This search concerns CrI3 (BiI3 type) and its volume per atom. The target is 28.22 Å³, with a tolerance of 0.20 Å³. The setting to vary is the pressure, and the runs use PBEsol in the unnamed plane-wave code. Runs can be carried out at 0, 0.3, 0.7, 1.5, 3 and 5 GPa and at no other settings.

A first calculation at 0 GPa yields 29.77 Å³. The last value was too high. It is known that pressure lowers the volume per atom. We therefore try 0.3 GPa. With this setting the result is 29.42 Å³.

A straight line through the two latest runs suggests about 1.33 GPa. The run is made at 1.5 GPa, the closest available setting. It gives 28.29 Å³. This is within the tolerance of the target. The search stops here.